The task is to find the thickness of a film with (100) faces that gives TiO2 (rutile) an ionisation energy of 7.71 eV within 0.02 eV. Each run is a PBEsol calculation in Quantum ESPRESSO 7.5. Only 4.6, 6.9, 9.2 and 11.5 Å are available as settings for the runs.

A first calculation at 11.5 Å returns 7.64 eV.

The first result, taken at the outermost setting, was under the target. The search can only move one way from there, so 6.9 Å followed, giving 7.81 eV.

The target is bracketed by 6.9 Å and 11.5 Å. A run at 9.2 Å, in between, gives 7.70 eV.

That meets the target within the tolerance, and the search ends there.